Adjusting biaxial strain in the (001) plane to reach a target maximum zone-centre phonon frequency without LO shift in SrTiO3 (I4/mcm)

At which biaxial strain in the (001) plane does the maximum zone-centre phonon frequency without LO shift of SrTiO3 (I4/mcm) reach 825.4 cm⁻¹, within 2.0 cm⁻¹? We answer this with calculations using PBEsol in Quantum ESPRESSO. For this question, the set of allowed settings is fixed: -3, -2, -1 and 0 %.

Run 1 is at 0 % and gives 820.7 cm⁻¹.

The result of the first run, made at the edge of the range of settings, was below the target. This leaves settings on one side only. Of these, -2 % is run next, with the result 842.0 cm⁻¹.

We know the target lies between the results for -2 % and 0 %, so we run at -1 % in between. It gives 830.4 cm⁻¹.

No available setting meets the tolerance. The settings -1 % and 0 % are neighbours, and the target of 825.4 cm⁻¹ falls between their results. Of these, 0 % comes closest, with 820.7 cm⁻¹. Linear interpolation between them places the target at about -0.5 %.

The following table summarizes every run above, listed in the sequence in which it was done.

```
strain (%)	max. phonon at Γ, no LO shift (cm⁻¹)
0	820.7
-2	842.0
-1	830.4
```